Question: which of 12 crystals of space group P-6m2 has a density of states near the Fermi level of 0.78 states/eV per atom, within 0.02 states/eV per atom? The density of states near the Fermi level is calculated one candidate at a time with revPBE in GPAW. The crystal structures had been relaxed with PBE+D3(BJ) before these calculations. Candidates with their known mean atomic mass:

| candidate | mean atomic mass (u) |
|---|---|
| TaWSe4 | 113.45 |
| VReSe2S2 | 76.54 |
| TiReSe4 | 91.66 |
| VReSe4 | 92.17 |
| VSbP2Br2 | 65.74 |
| TiTaS4 | 59.51 |
| TaReS4 | 82.57 |
| WAsI | 128.55 |
| VSbP2I2 | 81.41 |
| TaWS4 | 82.17 |
| TaMoS4 | 67.52 |
| VWSe2S2 | 76.14 |

Among crystals of space group P-6m2, a higher mean atomic mass has mostly gone with a higher density of states near the Fermi level in earlier results. The search uses this to pick candidates.

First candidate: VSbP2I2, density of states near the Fermi level 0.57 states/eV per atom. Too low, so a crystal with a higher mean atomic mass is next: TaWSe4 (mean atomic mass 113.45 u). It gives 0.43 states/eV per atom. The rule of thumb fails for TaWSe4: its result moved away from the target. So mean atomic mass is not the only factor. The search goes on. To bring the value up, WAsI is chosen for its higher mean atomic mass (128.55 u). Result: 0.77 states/eV per atom. This crystal matches the target within the tolerance, which ends the search after three runs.